Which of 11 crystals that contain chromium has a formation energy of −0.8000 eV/atom, within 0.0300 eV/atom? The formation energy is calculated for one candidate at a time. The calculations use rev-vdW-DF2 in VASP. For each candidate, the mean atomic mass is known in advance. It is shown below.

\begin{tabular}{lrr}
\hline
candidate & structure & mean atomic mass (u) \\
\hline
Cr2SBr2O & Pmm2 & 52 \\
Cr2SbIBr2 & Pmm2 & 85 \\
CrSe2 & Fd-3m & 70 \\
CrFeBr3F3 & R3 & 51 \\
CrAsSe4 & P2/m & 74 \\
Cr2BiIBr2 & Pmm2 & 100 \\
Cr4S3I4O & Pmm2 & 69 \\
CrNiCl6 & R3 & 40 \\
Cr2PIBr2 & Pmm2 & 70 \\
CrWTe4 & P-6m2 & 124 \\
Cr2AsIBr2 & Pmm2 & 78 \\
\hline
\end{tabular}

Earlier results cover crystals that contain chromium. In them, the formation energy is mostly higher where the mean atomic mass is higher. This helps decide which candidate to try.

Start with CrSe2. The calculation gives −0.4121 eV/atom.

The value is too high. The next crystal, CrFeBr3F3, has a lower mean atomic mass: 51 u. It gives −1.5466 eV/atom.

Use a straight line through the two latest results. It suggests a mean atomic mass of about 64 u. The nearest candidate left is Cr4S3I4O, at 69 u. It gives −0.8067 eV/atom.

The value lies within the tolerance. The crystal we wanted has been found.